We look for the biaxial strain in the (0001) plane at which the band gap of CaGaGeH (P3m1) reaches 0.882 eV within 0.010 eV, and answer this with HSE06@PBE calculations in GPAW. Before these calculations, the crystal structures are relaxed with PBE. Calculations are possible at -1, 0, +1 and +2 % and at no intermediate or further settings.

The search begins at 0 %, where the result is 0.982 eV.

The result exceeds the target, but one run alone does not indicate the direction. A second run at -1 % gives 1.046 eV.

Drawing a straight line through the last two results, we expect the target at about +1.6 %. The nearest setting, +2 %, yields 0.799 eV.

From a linear estimate through the last two runs, the target lies at about +1.0 %. The closest setting we can use is +1 %, which gives 0.888 eV.

With this value inside the tolerance, no further run is needed.

The runs described so far appear in the following table in the order of their completion.

```
strain (%)	band gap (eV)
0	0.982
-1	1.046
2	0.799
1	0.888
```